For ZnCoTeO (R3m), the biaxial strain in the (0001) plane is sought at which a volume per atom of 17.05 Å³ is obtained, with a tolerance of 0.01 Å³. All runs were carried out with PBE in VASP 6.6.1. Runs can be carried out at -0.5, 0, +0.5 and +1 % and at no other settings.

The initial run is performed at 0 % and gives 16.96 Å³.

It is known that stretching a crystal usually gives it more volume. With the value so far too low, +0.5 % was therefore calculated next, giving 17.05 Å³.

The target value, 17.05 Å³, is thus reached within the tolerance, and the search was stopped.